Which biaxial strain in the (001) plane gives TiMo3N4 (P2/m) the volume per atom we want

Goal: find the biaxial strain in the (001) plane at which the volume per atom of TiMo3N4 (P2/m) is 10.331 Å³, give or take 0.030 Å³. The calculations are done with PET-MAD-S 1.6 in UPET. The available settings are 0, +1.5, +3 and +4.5 %, and no others can be run.

At 0 %, the first calculation gives 9.959 Å³. The value so far is too low. Since stretching a crystal usually gives it more volume, the next setting to try is +1.5 %, and it gives 10.147 Å³.

Drawing a straight line through the last two results puts the target near +3.0 %. We run the closest setting, +3 %, and get 10.332 Å³. That lands within the tolerance, so we are done after three runs.